**Screening crystals that contain selenium for a chosen band gap**

Which of these 12 crystals that contain selenium has a band gap of 0.32 eV? We accept anything within 0.04 eV and check candidates one by one with r2SCAN+D3(BJ) calculations in VASP. Before any of this, the structures had already been relaxed with PBE+D3(BJ). Here is the mean atomic mass of each candidate, known before the search starts.

```
candidate            mean atomic mass (u)
Sb2TeSe2 (R-3m)                    105.81
Bi3SbTe3Se3 (Pm)                   136.84
Bi4Sb4Te5Se7 (P2/m)                125.69
In4Te2SeS (Cm)                     103.19
Sb2Te2Se (R3m)                     115.54
Bi2Sb2Se3S3 (R3m)                   99.46
Sn2Se3S (C2/m)                      84.40
SeS3 (P3_121)                       43.79
Ga4SeS3 (P3m1)                      56.76
InSe (P-6m2)                        96.90
GeSnSeS3 (Pm)                       61.08
HgPbTeSe (P6_3mc)                  153.59
```

Earlier results for crystals that contain selenium show that those with a higher mean atomic mass mostly have a smaller band gap, and we use this to guide the choice.

We start with Bi4Sb4Te5Se7, and its band gap comes out as 0.00 eV.

With the value below the target, In4Te2SeS is tried next for its lower mean atomic mass of 103.19 u. The result is 0.50 eV.

Linearly, the last two results point to a mean atomic mass near 111.29 u. The closest candidate still open is Sb2Te2Se at 115.54 u, which gives 0.22 eV.

From the last two results, a straight line says we need a mean atomic mass of roughly 111.13 u. Among the remaining crystals, Sb2TeSe2 is nearest with 105.81 u. Its result is 0.31 eV.

This result is close enough to 0.32 eV, which makes it the crystal we were after.